Which of 11 crystals that contain tantalum has a mean nearest-neighbour distance of 2.0629 Å, within 0.0300 Å? To answer this, the mean nearest-neighbour distance is calculated candidate by candidate at the SevenNet-l3i5 level using SevenNet 0.13.0. The candidates and their known values of the mean atomic mass are given in the following table.

| candidate | structure | mean atomic mass (u) |
|---|---|---|
| TaNb2W | F-43m | 137.65 |
| Ti2TaW | F-43m | 115.13 |
| Ta2Al3C4 | P6_3/mmc | 54.54 |
| BaTaNO2 | P4/mmm | 72.86 |
| Hf2TaVO8 | P2/m | 59.74 |
| TaAlRu2 | P4/mmm | 102.52 |
| ZrTa2C3 | Immm | 81.53 |
| NaLiTaNbO6 | R3 | 39.98 |
| Ta2NbRu3 | P4/mmm | 126.34 |
| Zr2TaVC2N2 | Pm | 58.30 |
| TiTa2CrW2 | C2/m | 138.24 |

In the case of crystals that contain tantalum, earlier work shows that a higher mean atomic mass is largely associated with a larger mean nearest-neighbour distance, and the search is steered accordingly.

1. The first candidate, NaLiTaNbO6, gives a mean nearest-neighbour distance of 1.9857 Å.
2. As this falls short of the target, a crystal with a higher mean atomic mass is chosen next: Ta2Al3C4, with 54.54 u, which gives 2.0597 Å.

The result for Ta2Al3C4, 2.0597 Å, meets the target, completing the search after two runs.